**Nb4C3N (P-6m2): share of Nb replaced by W needed for a given density of states near the Fermi level**

Goal: find the share of Nb replaced by W at which the density of states near the Fermi level of Nb4C3N (P-6m2) reaches 0.600 states/eV per atom, within 0.002 states/eV per atom. Calculated with PBE in VASP. Settings are limited to 0, 8.33, 12.5 and 25 %. Other values cannot be run.

At 25 % the value is 0.533 states/eV per atom. Too low at the first run, which sat at the edge of the settings. So we can only go one way. The next run uses 12.5 %. Result: 0.595 states/eV per atom. Closer, still short. Further to 8.33 %. Result: 0.606 states/eV per atom. There is no setting that works. 8.33 % gives a result on one side of 0.600 states/eV per atom, 12.5 % on the other. Both are outside the tolerance. We keep 12.5 %, with 0.595 states/eV per atom, as the closest. Between the two, a straight line reaches the target at about 10.6 %.

All runs so far, in the order they were made:

```
share replaced (%)  DOS within 0.4 eV of the Fermi level (states/eV per atom)
25                                                                      0.533
12.5                                                                    0.595
8.33                                                                    0.606
```